Solution: choosing the biaxial strain in the (100) plane that gives TiWO4 (Pmmm) its wanted volume per atom

Sought is the biaxial strain in the (100) plane that brings the volume per atom of TiWO4 (Pmmm) to 10.97 Å³, to within 0.03 Å³, as calculated with PET-OMAD-S in UPET 0.3.1. At settings other than -1.5, 0, +1.5 and +3 %, no runs are possible.

To begin, 0 % is tried, giving 10.77 Å³. So far the result is too low, and stretching a crystal usually gives it more volume. This points to +3 % as the next setting. It gives 11.19 Å³. Next comes +1.5 %, the available setting nearest to +1.4 %, where a straight line through the last two runs reaches the target. It gives 10.97 Å³. Here the result meets the target of 10.97 Å³ within the tolerance, and the search is finished.